A search among crystals of two elements for a crystal with a given maximum zone-centre phonon frequency without LO shift

This protocol describes a search through 13 crystals of two elements for a maximum zone-centre phonon frequency without LO shift of 421 cm⁻¹, within 10 cm⁻¹. The candidates are calculated one by one with Quantum ESPRESSO at the PW91 level. The following table gives, for each candidate, the volume per atom as found in earlier calculations.

```
candidate    structure  volume per atom (Å³)
TiAl            P4/mmm                 16.24
LiAg         CsCl type                 15.96
YP           rock salt                 22.75
YAs          rock salt                 24.67
InN          rock salt                 12.96
CdSe          wurtzite                 29.53
HfC          rock salt                 12.59
WSi2            I4/mmm                 13.74
PtS           P4_2/mmc                 19.05
SrTl         CsCl type                 34.37
ScRu         CsCl type                 16.51
YSb          rock salt                 29.77
HfC        zinc blende                 16.19
```

Earlier results for crystals of two elements show that those with a larger volume per atom mostly have a lower maximum zone-centre phonon frequency without LO shift. This guides the choice of the next candidate. Run 1: TiAl, which gives 298 cm⁻¹. The result is below the target. We therefore choose a candidate with a smaller volume per atom, namely HfC (rock salt) (12.59 Å³), and obtain 424 cm⁻¹. The search is complete: this is the crystal we were after, found after two runs.